We seek the pressure at which the band gap of Zr4HfO10 (R-3m) equals 3.40 eV to within 0.01 eV. The calculations use PBE as implemented in SIESTA. The geometries were taken from a preceding relaxation with r2SCAN. Runs are limited to 0, 5, 10, 15 and 20 GPa, and no intermediate settings are available.

The initial calculation at 0 GPa yields 3.33 eV. A value that is too low at the outermost setting leaves only one direction for the search. The next run therefore used 10 GPa, and the value obtained was 3.43 eV.

A straight line through the last two runs reaches the target at about 7.0 GPa. The nearest available setting is 5 GPa, which gives 3.38 eV. No setting meets the tolerance. The target of 3.40 eV lies between the results for the neighbouring settings 5 GPa and 10 GPa, but neither is close enough. The closer of the two is 5 GPa, with 3.38 eV, and a straight line between the two results reaches the target at about 7.0 GPa.